The task: among 11 crystals of space group P2/m that contain tellurium, find one with a density of states near the Fermi level of 0.444 states/eV per atom, within 0.020 states/eV per atom. Each candidate takes a PBEsol calculation in the unnamed plane-wave code, run one after another. Earlier calculations give the mean nearest-neighbour distance of each candidate:

```
candidate   mean nearest-neighbour distance (Å)
TiNiTe4                                  2.6291
CrMoTe2C2                                2.1546
ZnSnPb2Te4                               3.0242
ZrNbTe2Se2                               2.6826
BeSnPb2Te4                               2.9305
TiCoTe4                                  2.5967
TiZnTe4                                  2.7147
HgSnPb2Te4                               3.1108
ZrTaTe2Se2                               2.6772
TiFeTe4                                  2.6099
ZrWTe2Se2                                2.6414
```

In earlier results for crystals of space group P2/m that contain tellurium, the density of states near the Fermi level mostly falls as the mean nearest-neighbour distance rises, so a larger mean nearest-neighbour distance points to a lower density of states near the Fermi level. This guides our choice. Starting with TiCoTe4, we get a density of states near the Fermi level of 0.528 states/eV per atom. This lies above the target. A crystal with a larger mean nearest-neighbour distance comes next, namely ZrNbTe2Se2 (2.6826 Å), and the result is 0.574 states/eV per atom. The result for ZrNbTe2Se2 moved away from the target, against the rule of thumb, so mean nearest-neighbour distance is not all that counts. We continue the search. To come down, we choose BeSnPb2Te4, whose mean nearest-neighbour distance is larger, at 2.9305 Å. Its result is 0.096 states/eV per atom. Draw a straight line through the last two results: it reaches the target at a mean nearest-neighbour distance of about 2.7500 Å. Among those left, TiZnTe4 with 2.7147 Å is nearest. Its result is 0.433 states/eV per atom. So this is the crystal we wanted, found after four runs.